### Searching crystals of four elements for a crystal with the volume per atom I need

Among 12 crystals of four elements, I looked for one with a volume per atom of 11.20 Å³ (within 0.70 Å³), calculating the candidates one after another with r2SCAN in the unnamed plane-wave code. Each candidate comes with a known mean atomic mass, listed here.

```
candidate             mean atomic mass (u)
Ba2TaBiO6 (Amm2)                     76.06
RbCa2Nb3O10 (P4/mmm)                 37.77
Ge2Sb2Te4Se (Cm)                    108.68
Rb2IBrO6 (R3m)                       47.37
Sc2GeSnO7 (Cm)                       35.75
Sr2TaBiO6 (Pmm2)                     66.12
Al2Ag2Se3S (C2)                      67.33
ZrRu2Pb3O9 (Cmmm)                    70.60
TiTa2NbC4 (I-4m2)                    68.84
B5As2P2N (R3m)                       27.98
Cd2Ge2Sb3P (C2)                      95.79
NaLuSeS (I4_1md)                     77.25
```

Since earlier results for crystals of four elements show that a higher mean atomic mass mostly comes with a larger volume per atom, that relation is used to decide which candidate to try.

1. Ba2TaBiO6 was calculated first and gives a volume per atom of 16.88 Å³.
2. The result is too high, so a crystal whose mean atomic mass is lower comes next. That is Rb2IBrO6 (47.37 u), which gives 18.47 Å³.
3. This is a step away from the target for Rb2IBrO6, which the rule of thumb did not predict, so the mean atomic mass is not the whole story. The search continues with the remaining candidates. Being too high, this calls for a candidate with a mean atomic mass that is lower. B5As2P2N, at 27.98 u, gives 11.38 Å³.

That matches the target of 11.20 Å³, and the search ends after three runs.